For Si (diamond), the volume per atom depends on the strain along [110] under uniaxial stress. The aim is a volume per atom of 20.10 Å³, within 0.03 Å³. We calculate it with PET-OMat-S in UPET 0.3.1. Runs are possible at -2.4, -1.2, 0, +1.2 and +2.4 %, and at no other setting.

A first calculation at +2.4 % yields 20.70 Å³. The current value is too high. We recall that stretching a crystal usually gives it more volume. This points to 0 % as the next setting, and the calculation gives 20.42 Å³.

A linear estimate from the last two results points to about -2.7 %. We take the closest setting, -2.4 %, and obtain 20.11 Å³. That value falls within the tolerance, and the search stops here.